# Target lattice parameter b for SnBr4 (P2_1/c): search over the pressure

We search for the pressure that brings the lattice parameter b of SnBr4 (P2_1/c) to 6.4745 Å ± 0.0300 Å. All runs use rev-vdW-DF2 in VASP 6.6.1. The available settings are 0, 2, 4 and 6 GPa. No other settings can be run.

We start at 0 GPa. The result is 6.9170 Å. The value so far is too high. Since pressure usually shortens the lattice parameters, the next setting is 4 GPa. It gives 6.4102 Å. The results at 0 GPa and 4 GPa bracket the target. We run at 2 GPa and get 6.5808 Å. The target of 6.4745 Å lies between the results for 2 GPa and 4 GPa, which are neighbouring settings. Neither result is within the tolerance. The closest is 4 GPa, with 6.4102 Å. A straight line between the two results reaches the target at about 3.2 GPa.

Table of all runs, in the order carried out:

| pressure (GPa) | b (Å) |
|---|---|
| 0 | 6.9170 |
| 4 | 6.4102 |
| 2 | 6.5808 |